**Ba6GaBiO2 (P4/mmm): density against share of Ba replaced by Sr**

Task: find the share of Ba replaced by Sr at which the density of Ba6GaBiO2 (P4/mmm) reaches 5.766 g/cm³, within 0.020 g/cm³. Calculations with r2SCAN in the unnamed code. Runs are available only at 0, 16.7, 50, 83.3 and 100 %.

Initial setting 16.7 %, result 5.721 g/cm³. To see which way to go from a value that is too low, run at 83.3 %. It gives 5.281 g/cm³. Wrong way. Try 0 %: 5.823 g/cm³. The two neighbouring settings 0 % and 16.7 % bracket the target of 5.766 g/cm³, yet both results are outside the tolerance, so the search stops here. Nearest result: 5.721 g/cm³, for 16.7 %. Linear estimate of where the target would be reached: 9 %.

Summary of all runs above, oldest first:

<table>
<tr><th>share replaced (%)</th><th>density (g/cm³)</th></tr>
<tr><td>16.7</td><td>5.721</td></tr>
<tr><td>83.3</td><td>5.281</td></tr>
<tr><td>0</td><td>5.823</td></tr>
</table>